## Search for the pressure that sets the band gap of Ge2SiN4 (P2_1/m)

We determine, with WC calculations in GPAW, the pressure that brings the band gap of Ge2SiN4 (P2_1/m) to 3.19 eV within 0.04 eV. All calculations start from structures relaxed with PBEsol. Calculations are available only at 0, 4, 8 and 12 GPa.

At 0 GPa, the first run yields 2.90 eV. The value from the first run, at the end of the range, is too low. The search therefore continues on the one remaining side with 4 GPa, which yields 3.11 eV. Moving further in the same direction, to 8 GPa, gives 3.29 eV. Between the adjacent settings 4 GPa and 8 GPa the result crosses 3.19 eV, but neither run is within the tolerance. Of the two, 4 GPa comes closest with 3.11 eV. Interpolating linearly, the target would be reached near 5.8 GPa.